Finding the shear strain between [100] and [010] that gives GaCuAsBr (I2_12_12_1) a target band gap

The question here is at which shear strain between [100] and [010] the band gap of GaCuAsBr (I2_12_12_1) reaches 0.32 eV, within 0.01 eV. We answer it with rSCAN calculations in GPAW 26.7.0. Structure relaxation was done in an earlier step, using PBE. Only the following settings are available for runs: 0, +1.12, +2.25 and +3.38 %.

At 0 %, the first calculation comes out at 0.36 eV.

With the first run at the end of the range already too high, every remaining candidate lies on one side. The workflow picks +1.12 % and obtains 0.32 eV.

This is within the tolerance of the target, so the search stops here.